How the pressure is chosen to give Mg3ZnO4 (R-3m) a wanted band gap

For Mg3ZnO4 (R-3m), a band gap of 3.539 eV is wanted, with a tolerance of 0.020 eV. The pressure is changed from run to run, and the band gap is calculated each time with PBEsol in Quantum ESPRESSO. It should be kept in mind that runs are possible at 0, 3, 6 and 9 GPa and at no other settings.

A value of 3.424 eV is found in the first run, which is made at 3 GPa. The result is too low, but with only one run it is not known which way the setting should be changed. A second run is therefore made at 0 GPa, and 3.300 eV is obtained. If a straight line is drawn through the last two results, the target is reached at about 5.8 GPa. The run is made at the nearest available setting, 6 GPa, and gives 3.541 eV. This is within the tolerance, so the search is complete.